Finding the pressure that gives HfWMo2N4 (P2/m) the wanted density

Let's find which pressure brings the density of HfWMo2N4 (P2/m) to 12.374 g/cm³, within 0.020 g/cm³. The calculations use PET-MAD-S 1.6 in UPET 0.3.1. The set of possible runs is limited to 0, 2, 4, 6 and 8 GPa.

We start at 2 GPa and get 12.204 g/cm³. The current value is too low. It is known that pressure raises the density. Following that, the next setting is 4 GPa, with a result of 12.286 g/cm³.

If we draw a straight line through the last two runs, it reaches the target at about 6.1 GPa. The nearest setting we can use is 6 GPa, and that gives 12.367 g/cm³. Since this is within the tolerance of the target value, there is no need for another run.